The question is at which biaxial strain in the (10-10) plane the minimum optical phonon frequency of RbLaS2 (R-3m) reaches 76.0 cm⁻¹, within 0.8 cm⁻¹. I approached it with PBEsol calculations in the unnamed code. No settings other than -2.4, -1.2, 0, +1.2 and +2.4 % can be used for the runs.

At 0 %, the calculation gives 68.5 cm⁻¹. That is too low, and a single run does not show which way to go, so the next run was at +2.4 %. It gave 60.1 cm⁻¹.

Linearly, the target would be reached at about −2.1 %. The nearest setting available is −2.4 %, and it yields 75.5 cm⁻¹. This lies within the tolerance, so the search ends here.